### Finding the shear strain between [010] and [100] at which Cs2Pb2BrCl5 (Cmmm) has the desired minimum direct gap

This search concerns Cs2Pb2BrCl5 (Cmmm): which shear strain between [010] and [100] brings its minimum direct gap to 1.83 eV, within 0.01 eV? Each run is a calculation with PBE in PySCF. Before these calculations, the structures were relaxed with PBEsol, which is not the method used here. Runs can be carried out at the following settings only: 0, +1.5, +3 and +4.5 %.

The first run, at 0 %, gives 1.86 eV. Since the first run was made at an extreme setting and returned a value that was too high, the search can continue in one direction only. The next run used +3 % and gave 1.79 eV. A linear estimate through the two latest runs gives about +1.3 %. The run at the nearest setting, +1.5 %, yields 1.83 eV. This is within the tolerance, and the search ends here.